For Zn2GeSnO6 (R3), the aim is a lattice parameter a of 5.140 Å, within 0.006 Å. The question is what pressure gets there, and PBE calculations in VASP answer it. The search is confined to 0, 4, 8, 12 and 16 GPa, as these are the only settings at which runs can be made.

At 8 GPa, the starting point, the result is 5.165 Å. The result so far is too high, and physics points the way: pressure usually shortens the lattice parameters. Moving accordingly to 16 GPa gives 5.117 Å. By a linear estimate from the last two runs, the target lies near 12.2 GPa. The run at 12 GPa, the nearest setting available, gives 5.139 Å. Close enough: the search is complete.